For SiO2 (P3_121), we look for the pressure at which the density equals 3.06 g/cm³ within 0.03 g/cm³. Each run uses LDA in VASP. The setting must come from the list 0, 3, 6, 9 and 12 GPa, as these are the only values at which a run is possible.

The search opens with a run at 0 GPa. It yields 2.70 g/cm³. The value so far is too low. Since pressure raises the density, the next run moves to 6 GPa, which gives 3.05 g/cm³. The value falls within the tolerance, which concludes the search.